## Screening crystals of space group I-42d for a target minimum direct gap

Which of 10 crystals of space group I-42d has a minimum direct gap of 1.52 eV within 0.05 eV? The minimum direct gap is calculated with HSE06 in the unnamed code, one candidate at a time. Known values of mean atomic mass for the candidates are given below.

```
candidate  mean atomic mass (u)
AlAuSe2                    95.5
Ga2SiS                     49.9
AgGaS2                     60.4
CuBiS2                     84.2
HgZnTe2                   130.3
MgSiAs2                    50.6
GaAuS2                     82.7
InCuTe2                   108.4
ZnBeTe2                    82.4
GaCuTe2                    97.1
```

For crystals of space group I-42d, earlier results indicate that the minimum direct gap is mostly smaller where the mean atomic mass is higher. This guides the choice.

The search begins with Ga2SiS, with a minimum direct gap of 2.18 eV.

The value exceeds the target, so ZnBeTe2, with a higher mean atomic mass of 82.4 u, comes next and gives 2.85 eV.

The result for ZnBeTe2 runs against the rule of thumb and lies further from the target, so more than the mean atomic mass matters. We continue. A higher mean atomic mass should lower the result, so HgZnTe2 (130.3 u) is calculated next, giving 0.95 eV.

A straight line through the last two points gives a mean atomic mass of about 115.9 u. We take InCuTe2, whose mean atomic mass of 108.4 u is nearest among those left, and obtain 1.03 eV.

The value falls short of the target, so CuBiS2, with a lower mean atomic mass of 84.2 u, comes next and gives 1.51 eV.

This is the crystal sought, and the search ends.